At which thickness of a hydrogen-capped film with (100) faces does the minimum direct gap of SiGe (Pmma) come to 2.255 eV, within 0.050 eV? Calculations with vdW-DF-cx in SIESTA 5.4.2 are used to answer this. Before the present calculations, each structure was relaxed with PBE. Results can be obtained for 4, 5.9, 7.9 and 9.9 Å, and for no setting in between or beyond.

At 9.9 Å, the first calculation gives 1.225 eV. Starting from an extreme setting gave a value that is too low. That leaves settings on one side only, and the next run, with 5.9 Å, gives 1.654 eV. The change was in the right direction but too small. A run further on, at 4 Å, gives 2.276 eV. The value falls inside the tolerance, which ends the search.